Problem: which of 13 crystals of space group Cmmm has a volume per atom of 16.54 Å³, to within 0.20 Å³? We calculate the volume per atom with r2SCAN+rVV10 in VASP 6.6.1, one candidate at a time.

The table lists the mean atomic mass of the candidates, which is known in advance.

```
candidate     mean atomic mass (u)
TiMo                          71.9
ZrSnO4                        45.7
BaSrHf2O6                     67.8
Sc2AlInN4                     36.0
AlW                          105.4
TiW                          115.9
Ni2Pt3Si3Ge2                  93.2
Sc3GaN4                       32.6
Sc3InN4                       38.2
TlAuH4                        67.6
Sc3AlN4                       27.2
TaSi                         104.5
TaW                          182.4
```

In earlier work on crystals of space group Cmmm, crystals with a higher mean atomic mass mostly had a larger volume per atom. We rely on this trend, within crystals of space group Cmmm, to pick the next candidate. The first candidate is Sc3GaN4, and its volume per atom comes out as 10.95 Å³. The result is below target, so TiW, with a higher mean atomic mass of 115.9 u, is next. It gives 15.84 Å³. As the value falls short of the target, the next candidate is chosen with a higher mean atomic mass. This is TaW (182.4 u), which yields 16.65 Å³. The answer is TaW: its result, 16.65 Å³, meets the target. In total, three runs were needed.